Search for the biaxial strain in the (001) plane that brings the in-plane stress of Si2GeO6 (C222) to 1.98 GPa, within 0.20 GPa, using PET-OMat-S calculations in UPET 0.3.1. The available settings are -1.6, -0.8, +0.8 and +1.6 %. No runs are possible between or beyond them.

Run 1, at -1.6 %, gives -1.87 GPa.

The result is too low, and more stretching needs more tensile stress. Moved to -0.8 % accordingly, which gives -0.91 GPa.

Drawing a straight line through the last two points puts the target near +1.61 %. The closest setting on offer is +1.6 %. Result: 1.90 GPa.

This is close enough to 1.98 GPa, so the search ends here, after three runs.